To find the share of In replaced by Ga that gives LaIn6 (P4/nbm) a formation energy of -0.4033 eV/atom (within 0.0050 eV/atom), I ran a series of PBEsol calculations in GPAW. The set of settings is fixed at 0, 25, 66.7, 91.7 and 100 %, and runs outside that set are not possible.

The first run, at 25 %, gives -0.3109 eV/atom. This is too high. One run does not show which direction to move in, so the second run is at 66.7 %, giving -0.3383 eV/atom.

Still short of the target, though moving the right way, so I continued to 100 %, which gives -0.4037 eV/atom. That falls within the tolerance around the target, which ends the search.